Among 14 crystals that contain gallium, we look for a band gap of 0.690 eV, within 0.100 eV, and run PBE in GPAW on one candidate at a time. The crystal structures stem from an earlier PBEsol relaxation. For every candidate, we know the mean atomic mass in advance, as the table shows.

| candidate | structure | mean atomic mass (u) |
|---|---|---|
| YScGaN3 | I4mm | 41 |
| Al7GaN8 | P4/mmm | 23 |
| AlGa5As4P2 | R3 | 61 |
| AlGa2In3As6 | P3m1 | 80 |
| Mn3Ga | Pm-3n | 59 |
| GaB3Sb2N2 | P3m1 | 47 |
| Zn2Ga2O5 | P6_3/mmc | 39 |
| Ga2InP3 | Cm | 58 |
| AlGa2In2Sb5 | P1 | 100 |
| Al2Ga2Bi2O9 | Pbam | 50 |
| AlGaCoPd | P4mm | 66 |
| Ga2Hg3Pt3 | Pmm2 | 166 |
| Zr2GaBi | Amm2 | 115 |
| AlGaSe3 | Cm | 67 |

Earlier results for crystals that contain gallium show that those with a higher mean atomic mass mostly have a smaller band gap. This guides the choice of candidates.

1. Our first calculation, on Zn2Ga2O5, returns 1.131 eV.
2. Since the value lies above the target, we choose a higher mean atomic mass and calculate Ga2InP3 (58 u), which gives 1.178 eV.
3. The rule of thumb fails for Ga2InP3, whose result moves away from the target, showing that the mean atomic mass does not settle everything. The search proceeds. Since the value lies above the target, we choose a higher mean atomic mass and calculate AlGa2In3As6 (80 u), which gives 0.000 eV.
4. A linear estimate from the last two results suggests a mean atomic mass of about 67 u. Among those left, AlGaSe3 is closest with 67 u. Its result is 0.758 eV.

That matches the target of 0.690 eV, and the search stops after four runs.